### On the share of S replaced by P required for a prescribed distance to the site's neighbours of HfSn2SeS5 (sheet)

Using UPET at the PET-OMat-S level, we search for the share of S replaced by P at which the distance to the site's neighbours of HfSn2SeS5 (sheet) equals 2.600 Å within 0.003 Å. Runs could be performed exclusively at 0, 6.67, 10 and 20 %, and no intermediate settings were considered.

At 20 %, the first result is 2.655 Å.

A result that is too high at the outermost setting leaves only one direction open. The subsequent run therefore used 6.67 %, for which the value was 2.600 Å. With this result inside the tolerance, the search is complete after two runs in total.